### What biaxial strain in the (0001) plane gives NbWTe2Se2 (P3m1) the wanted mean nearest-neighbour distance

For NbWTe2Se2 (P3m1) I look for the biaxial strain in the (0001) plane that brings the mean nearest-neighbour distance to 2.6926 Å, give or take 0.0020 Å, using optB88-vdW in CP2K 2026.2. Runs are possible at -3, -1.5, 0, +1.5 and +3 % only, so I have to work with those points.

Starting point: 0 %, giving 2.6683 Å. The last result is too low, and stretching a crystal usually moves its atoms apart. I therefore chose +1.5 % as the next setting. Result: 2.6795 Å. From a straight line through the last two runs the target should lie at about +3.3 %. At +3 %, the closest I can use, I get 2.6919 Å. This is close enough to 2.6926 Å, and the search ends.